# A target electron affinity among films that contain arsenic

Among 9 films that contain arsenic, the aim is to find one with an electron affinity of 4.349 eV, within 0.030 eV. The electron affinity is calculated with PBEsol+D3(BJ) in GPAW 26.7.0, one candidate at a time. The geometries used here come from an earlier relaxation with r2SCAN. The band gap of every candidate is known from earlier calculations. The following table collects these values.

| candidate | crystal structure | film | band gap (eV) |
|---|---|---|---|
| AlGaInAs3(10-10) | P6_3mc | 10.6 Å | 0.8 |
| Ga2AsP(11-20) | R3m | 9.8 Å | 0.9 |
| InAs(11-20) | wurtzite | 8.6 Å | 1.0 |
| Ga5As3P2(100) | Imm2 | 7.9 Å | 1.1 |
| Ga5As4P(100) | Imm2 | 4.0 Å | 1.7 |
| Ga2AsN(100) | Pmn2_1 | 3.6 Å | 2.0 |
| Al2GaAs2P(11-20) | P3m1 | 5.9 Å | 0.4 |
| In3As2P(100) | I-4m2 | 8.5 Å | 0.9 |
| CdGeAs2(110) | I-42d | 8.4 Å | 0.6 |

For films that contain arsenic, the electron affinity has mostly decreased as the band gap increased in earlier results. The choice of the next candidate follows this pattern.

Ga2AsN(100) is calculated first. The result is 3.488 eV. The value falls short of the target, so the search moves to a smaller band gap. The next candidate, Ga5As3P2(100), has 1.1 eV. It yields 4.073 eV. The last two results define a straight line that meets the target at a band gap near 0.7 eV. The candidate CdGeAs2(110), with 0.6 eV, comes closest. The calculation gives 4.336 eV. This crystal is therefore the one sought, and the search ends.